The goal is the pressure at which TiCoSb (half-Heusler) has a density of 7.89 g/cm³, to within 0.02 g/cm³. Runs use PBEsol in VASP. Settings available for runs: 0, 2, 4 and 8 GPa. Intermediate values are not covered.

The search begins at 0 GPa, with a result of 7.71 g/cm³. The value so far is too low. Since pressure raises the density, the next setting is 4 GPa, which gives 7.90 g/cm³.

This matches the target of 7.89 g/cm³ within tolerance. The search stops after two runs. The runs suggest, by interpolation, that exactly 7.89 g/cm³ lies at about 3.79 GPa.